The question is which of 12 crystals of space group P-6m2 reaches a transverse speed of sound of 4.155 km/s, within 0.050 km/s. Candidates are calculated one after another using PBEsol in VASP.

Each candidate is listed with its mean atomic mass, which is already known.

```
candidate  mean atomic mass (u)
BaCuAs                     91.9
WP2                        81.9
CsZnSb                    106.7
Fe2AsI                     78.4
BaAuAs                    136.4
YGaIn2O6                   48.4
Ni3Ge2                     64.3
La2LuScO6                  59.4
Sc5GaN6                    31.5
SiSn                       73.4
LuGaIn2O6                  57.0
BaAgAs                    106.7
```

For crystals of space group P-6m2, earlier calculations found a lower transverse speed of sound mostly where the mean atomic mass is higher. The next candidate is picked on that basis.

Starting with Fe2AsI: 1.545 km/s. To raise the result, the next crystal has a lower mean atomic mass: YGaIn2O6, at 48.4 u. Its calculation gives 2.796 km/s. That is below the target, so the next candidate should have a lower mean atomic mass: Sc5GaN6, whose mean atomic mass is 31.5 u. It gives 4.133 km/s. Found after three runs: this crystal is within the tolerance of the target value.